I looked for one of 8 single layers that contain sulfur with an electron affinity of 5.263 eV within 0.080 eV, calculating the candidates one by one with HSE06 in Quantum ESPRESSO 7.5. The crystal structures themselves come from an earlier relaxation with PBEsol.

The table below gives the band gap for each candidate, taken from earlier calculations.

| candidate | band gap (eV) |
|---|---|
| ZrHf4TiS12 | 1.47 |
| NbRhS4 | 0.90 |
| CrCoS2Br2 | 1.40 |
| Cs2S | 1.92 |
| ZrHf2S6 | 1.76 |
| BePS3 | 3.10 |
| Hf2TiS6 | 1.27 |
| TaRhS4 | 0.89 |

Within single layers that contain sulfur, earlier results point to a smaller electron affinity for those with a larger band gap in most cases, so I used that as a guide.

1. The search began with NbRhS4, giving 5.460 eV.
2. Too high, so I moved to a crystal with a larger band gap, namely Hf2TiS6 (1.27 eV), which gave 5.361 eV.
3. A linear estimate based on the last two runs points to a band gap of about 1.64 eV, so I took ZrHf2S6, whose band gap of 1.76 eV is the nearest remaining. It gave 5.140 eV.
4. A linear estimate from the last two points suggests a band gap of roughly 1.49 eV. The closest remaining candidate is ZrHf4TiS12 at 1.47 eV, which gave 5.300 eV.

This crystal fits the target, so no further candidates needed checking.